The question is at which strain along [0001] under uniaxial stress the band gap of Si3GeO8 (P3) reaches 4.762 eV. A tolerance of 0.005 eV is allowed. Calculations with LDA in GPAW answer it. Before these calculations, the structures had been relaxed with PBEsol. We can run the calculation at -1.6, -0.8, 0, +0.8 and +1.6 %, and at no other setting.

At 0 %, the first run yields 4.851 eV. The value lies above the target. The direction is not yet known. So we try -1.6 %, which gives 4.873 eV. The last step went the wrong way. So the next run is at +0.8 %, on the other side. It gives 4.814 eV. Right direction, too small a step. The next run goes further, to +1.6 %. It returns 4.764 eV. The result is close enough to 4.762 eV. No further run is needed.